One of 9 crystals that contain tungsten is wanted whose minimum direct gap is 1.280 eV within 0.090 eV. The minimum direct gap comes from r2SCAN+rVV10 runs in VASP 6.6.1, one crystal per run. Previous calculations provide the volume per atom for each candidate, shown in the table.

\begin{tabular}{lrr}
\hline
candidate & structure & volume per atom (Å³) \\
\hline
WMo3S8 & P-6m2 & 18.060 \\
WMoSe4 & Pmma & 20.746 \\
MgHgW2O8 & P2 & 11.986 \\
WMo3Te7Se & P3m1 & 25.098 \\
Hg2WO4 & C2/c & 16.092 \\
W3MoTe8 & P-6m2 & 25.829 \\
WSi2 & P6\_222 & 13.270 \\
WS2 & P6\_3/mmc & 18.063 \\
MgZnW2O8 & P2 & 10.886 \\
\hline
\end{tabular}

Guide for the choice: in earlier results for crystals that contain tungsten, the minimum direct gap was mostly smaller where the volume per atom was larger. WMo3S8 comes first and gives 1.617 eV. Above the target. Next is WMoSe4, whose volume per atom is larger at 20.746 Å³, with a result of 1.335 eV. That is the crystal sought. Search complete after two runs.